## A target ionisation energy among films with (110) faces

The aim is to find, among 15 films with (110) faces, one with an ionisation energy of 4.702 eV to within 0.060 eV. Each candidate was calculated in turn with revPBE in GPAW. The crystal structures had been relaxed beforehand with PBE. The table gives the band gap of each candidate, taken from earlier calculations.

```
candidate     crystal structure                    film  band gap (eV)
CdSe(110)           zinc blende                  13.2 Å            1.2
GaSb(110)                     –  9 Å, Sb at the surface            0.6
GaP(110)            zinc blende                  11.7 Å            1.3
SiO2(110)                C222_1                  13.2 Å            1.7
SrCO3(110)                 Pnma                  11.2 Å            3.5
PbTe(110)             rock salt                   4.6 Å            1.2
CuInS2(110)               I-42d                   7.9 Å            0.7
CuBr(110)           zinc blende                  12.1 Å            1.6
Ga2SbP(110)                   –   9 Å, P at the surface            0.4
TiPtSi(110)        half-Heusler                  10.4 Å            0.2
InAgS2(110)               I-42d                   8.4 Å            1.2
SiGeSn2(110)               C2/m        18.3 Å, H-capped            0.4
AlCuTe2(110)              I-42d                   6.5 Å            0.4
GaCuS2(110)               I-42d                   7.6 Å            1.4
CdTe(110)           zinc blende                   7.0 Å            1.6
```

The choice is guided by earlier results for films with (110) faces: in these, a larger band gap usually comes with a higher ionisation energy. The first candidate is SrCO3(110), with an ionisation energy of 5.441 eV. The result is above the target, so we moved to SiO2(110), whose band gap is smaller at 1.7 eV. It gives 5.997 eV. For SiO2(110) the value went the wrong way despite the rule of thumb, which shows that the band gap does not decide everything. We carried on. A smaller band gap should lower the result, so TiPtSi(110) (0.2 eV) is calculated next, giving 4.059 eV. From the last two runs, a linear estimate points to a band gap of about 0.7 eV. CuInS2(110), with 0.7 eV, is closest among the rest and yields 4.992 eV. The value is too high, so the next candidate, Ga2SbP(110), has a smaller band gap (0.4 eV). It yields 4.739 eV. This crystal matches the target of 4.702 eV, and the search stops.